This section looks for one among 11 crystals that contain scandium with a formation energy of −1.57 eV/atom, within 0.05 eV/atom. Candidates are calculated one at a time with PET-OMat-S in UPET 0.3.1. Earlier calculations give the mean nearest-neighbour distance for every candidate. They are listed below.

```
candidate   structure  mean nearest-neighbour distance (Å)
Y2Sc3InSb6         Cm                               2.9862
Sc5Sn3       P6_3/mcm                               2.9330
ScTaGa2As2       F222                               2.6974
Sc4Al3N7           Cm                               2.0873
ScInPN           P3m1                               2.2810
ScAgSeS            Cc                               2.5160
Sc5GeTe4         I4/m                               2.7817
Sc5AlInN7          Cm                               2.1982
Lu3Sc5S         P-62m                               2.9623
Sc5Al3N8         C2/m                               2.1454
MgSc2C2         P-3m1                               2.3565
```

Among crystals that contain scandium, the mean nearest-neighbour distance and the formation energy mostly rise together. So a larger mean nearest-neighbour distance points to a higher formation energy. This guides the next choice.

The first candidate is Y2Sc3InSb6. Its formation energy comes out as −0.78 eV/atom. The result is too high. The next candidate is ScAgSeS, with a smaller mean nearest-neighbour distance of 2.5160 Å. It gives −1.06 eV/atom. This lies above the target. A crystal with a smaller mean nearest-neighbour distance is tried next: Sc5Al3N8, at 2.1454 Å. The result is −1.62 eV/atom. This crystal fits. Three runs were made in all.